## Finding the share of V replaced by Nb that gives V3Ni (Pm-3n) a chosen volume per atom

We want the share of V replaced by Nb at which V3Ni (Pm-3n) has a volume per atom of 15.8 Å³, give or take 0.2 Å³, and find it with r2SCAN in the unnamed plane-wave code. The runs are restricted to 0, 16.7, 66.7, 83.3 and 100 %. No other settings can be used.

We start at 0 %, which gives 12.5 Å³. With the first run at the end of the available range and its result too low, the search can only move one way. Next is 66.7 %, which gives 15.0 Å³. A straight line through the last two runs reaches the target at about 88 %. The nearest available setting is 83.3 %, which gives 15.7 Å³. The result lies within the tolerance, which ends the search after three runs.